The question is which of 13 crystals that contain carbon has an elastic constant C44 of 28.73 GPa, within 6.00 GPa. The elastic constant C44 is calculated for one candidate at a time, with PET-MAD-S 1.6 in UPET.

Earlier calculations give the formation energy of each candidate. The table lists them.

```
candidate,structure,formation energy (eV/atom)
Ti3VC4,I4/mmm,-0.93
WMoC,R3m,-0.07
WSiC2,R3m,0.21
Ta4SiC3,P6_3/mmc,-0.69
Zr4Al2CN,P-3m1,-0.99
Hf5CN4,R-3m,-1.78
HfNbCN,P3m1,-1.25
Hf2TaC3,I4/mmm,-1.01
Na2InBC2,P-6m2,0.85
Si5Ge5Sn2C2,R3m,0.34
TiNb4C2N3,R3m,-1.11
NaIn2TlC2,P-6m2,0.76
Hf2Nb2CN3,R-3m,-1.39
```

We use a rule from earlier results for crystals that contain carbon. In these crystals, the elastic constant C44 mostly falls as the formation energy rises. So a higher formation energy points to a lower elastic constant C44. First, Ta4SiC3 is calculated. Its elastic constant C44 is 175.26 GPa. The value is too high. We therefore choose a crystal with a higher formation energy. That crystal is Na2InBC2, with 0.85 eV/atom. It gives 26.03 GPa. The result lies within the tolerance. So this is the crystal sought.